At which share of Hf replaced by Zr does the lattice parameter a of HfO2 (P4_2/nmc) reach 3.604 Å, within 0.001 Å? Calculations with PBE in the unnamed code answer this. Calculations are available only at 0, 25, 50 and 75 %.

A first run at 25 % yields 3.609 Å. Too high, but a single run gives no direction. A second run at 0 % gives 3.604 Å. This meets the target of 3.604 Å within the tolerance after two runs.